Matching a target shear modulus within a set of crystals that contain lead

Which of 15 crystals that contain lead has a shear modulus of 66.3 GPa (tolerance 4.0 GPa)? Candidates are evaluated sequentially with PBEsol in Quantum ESPRESSO.

For each candidate, the volume per atom is available from earlier calculations and is given in the table below.

\begin{tabular}{lr}
\hline
candidate & volume per atom (Å³) \\
\hline
Sc3AlPb (Pm-3m) & 25.8 \\
NbRhPb (half-Heusler) & 20.0 \\
Mg4SiPb (P4/mmm) & 23.7 \\
CaPb (P4/mmm) & 28.6 \\
SnPbO3 (cubic perovskite) & 13.5 \\
CaPbTe2 (P4/mmm) & 32.5 \\
Y3PbC (Pm-3m) & 22.9 \\
CdPb3F8 (Pm-3m) & 15.9 \\
SrTi2PbO6 (Fm-3m) & 11.9 \\
BaMo2PbO8 (I-4) & 15.6 \\
SnPbTe2 (P4/mmm) & 32.1 \\
CdPb2Se3 (P-3m1) & 26.1 \\
Cd3PbTe4 (P-43m) & 37.3 \\
Si4GePbN8 (F-43m) & 9.6 \\
RbPbBr3 (cubic perovskite) & 40.0 \\
\hline
\end{tabular}

The selection is guided by earlier results for crystals that contain lead: in these, the shear modulus mostly falls as the volume per atom rises. The first candidate, Si4GePbN8, gives a shear modulus of 159.4 GPa. This is above the target, so the next candidate has a larger volume per atom: CaPb, with a volume per atom of 28.6 Å³. It gives 20.1 GPa. The last two points, taken as linear, give a volume per atom of about 22.3 Å³ for the target. The nearest remaining candidate, Y3PbC with 22.9 Å³, gives 64.2 GPa. This is the crystal that was sought, and the search ends.